Finding the biaxial strain in the (001) plane that gives SiO2 (Pna2_1) a set density

Goal: a density of 2.272 g/cm³ ± 0.010 g/cm³ for SiO2 (Pna2_1), by varying the biaxial strain in the (001) plane. Calculations: PBE, Quantum ESPRESSO 7.5. The available settings are -3, -1.5, 0, +1.5 and +3 %, and no others.

At 0 %: 2.151 g/cm³. Value too low. Since stretching a crystal usually lowers its density, next: -3 %, giving 2.278 g/cm³. This matches 2.272 g/cm³ within the tolerance. The search ends after two runs.